**Looking through crystals of four elements for a crystal with a given formation energy**

We search 10 crystals of four elements for one with a formation energy of -0.8802 eV/atom to within 0.0700 eV/atom, running MACE-MPA-0 calculations in MACE one candidate at a time. Earlier calculations give the volume per atom of each candidate, listed below.

```
candidate    structure  volume per atom (Å³)
AlGa7As5N3          Cm                18.716
Ni5AgAu7Sn3       Amm2                16.727
Sr2TiNbO6         I4/m                12.910
Fe5CoNi2B8          Pm                 7.820
In3BiAsP          Imm2                31.681
Li6IClO2        P4/mmm                13.398
Zn3CdSn2O8        Imm2                12.739
BaNi2SiGe         I4mm                20.384
MgReBiSb        I4/mmm                22.757
ZnCdCu2O4         Pmm2                10.869
```

In earlier results for crystals of four elements, volume per atom and formation energy mostly rise together: a larger volume per atom tends to mean a higher formation energy. First up is Ni5AgAu7Sn3. Its formation energy is 0.0268 eV/atom. With the result above the target, the next choice is ZnCdCu2O4, which has a smaller volume per atom of 10.869 Å³. Its result is -0.8416 eV/atom. This crystal is the one we were looking for, and the search stops here.